# Dependence of the band gap of AlN (zinc blende) on strain along [111] under uniaxial stress, with a search for a set value

This section determines the strain along [111] under uniaxial stress at which the band gap of AlN (zinc blende) reaches 5.178 eV, within 0.005 eV. The answer is obtained from PBE0 calculations in PySCF 2.15.1. Geometries were taken from a prior relaxation with PBEsol. The available runs are restricted to the settings 0, +0.8, +1.6 and +2.4 %.

The initial run is made at 0 % and gives 5.285 eV. Because the initial run was made at the extreme setting and its value was too high, the search could continue in one direction only. At +1.6 % the value is 5.214 eV. From the last two runs, a linear estimate puts the target at approximately +2.41 %. The next run is therefore at +2.4 %, the nearest setting available, and gives 5.176 eV. With this result the target of 5.178 eV is met within the tolerance, and the search ends.

All calculations are collected in the following table, in order of execution.

```json
[
  {"strain (%)": 0, "band gap (eV)": 5.285},
  {"strain (%)": 1.6, "band gap (eV)": 5.214},
  {"strain (%)": 2.4, "band gap (eV)": 5.176}
]
```